Screening crystals of space group P-42m for a target longitudinal speed of sound

Among 8 crystals of space group P-42m, we look for one with a longitudinal speed of sound within 0.20 km/s of 8.93 km/s. Calculations with PBE in the unnamed code are run for one candidate at a time. The table below lists the mean nearest-neighbour distance of every candidate, taken from earlier calculations.

| candidate | mean nearest-neighbour distance (Å) |
|---|---|
| Y2ScAlN4 | 2.07 |
| ScAlIn2N4 | 2.02 |
| Ga4SbAs2P | 2.48 |
| ScAlGa2N4 | 1.96 |
| In2HgS4 | 2.52 |
| ScAlB2N4 | 1.74 |
| Ga2HgS4 | 2.36 |
| GeSnC6 | 1.77 |

Among crystals of space group P-42m, a larger mean nearest-neighbour distance mostly goes with a lower longitudinal speed of sound, according to earlier results. We use this to choose the next candidate.

The first candidate is Ga4SbAs2P, with a longitudinal speed of sound of 4.70 km/s. The value falls short of the target, which points to a crystal with a smaller mean nearest-neighbour distance. ScAlGa2N4 has 1.96 Å, and its calculation gives 7.61 km/s. The result is below the target. We therefore turn to a crystal with a smaller mean nearest-neighbour distance, namely GeSnC6 (1.77 Å), and obtain 8.79 km/s. This is the crystal we were looking for, so the search ends here.